The task is to find, among 13 crystals that contain lanthanum, a crystal whose mean nearest-neighbour distance is 3.3478 Å to within 0.0400 Å. The mean nearest-neighbour distance is computed with r2SCAN in the unnamed plane-wave code, one crystal after another. The following table gives the known mean atomic mass of each candidate.

| candidate | structure | mean atomic mass (u) |
|---|---|---|
| La2Pb | P6_3/mmc | 161.7 |
| LaTiO3 | Pnma | 47.0 |
| La2AlRuO6 | Fm-3m | 50.2 |
| La2YSc3O9 | P4/mmm | 43.0 |
| Ba2LaTaO6 | C2/m | 69.1 |
| La4Mg3InAg8 | Pm-3m | 100.4 |
| LaBiTe2F2 | P3m1 | 106.8 |
| KLaTiO4 | P4/nmm | 41.4 |
| La2HSeSF | P3m1 | 68.1 |
| LaYSc8Ga2N12 | C2/m | 37.3 |
| La2CdNiSb4 | P-4m2 | 117.0 |
| LaNbO4 | C2/c | 49.3 |
| La2O3 | P-4m2 | 65.2 |

Among crystals that contain lanthanum, a higher mean atomic mass has so far mostly gone with a larger mean nearest-neighbour distance. This guides the choice of the next candidate. The first candidate is LaNbO4, and its mean nearest-neighbour distance comes out as 1.9727 Å. The result is below target, so La2Pb, with a higher mean atomic mass of 161.7 u, is next. It gives 3.3694 Å. We have found the crystal we were looking for, after two runs.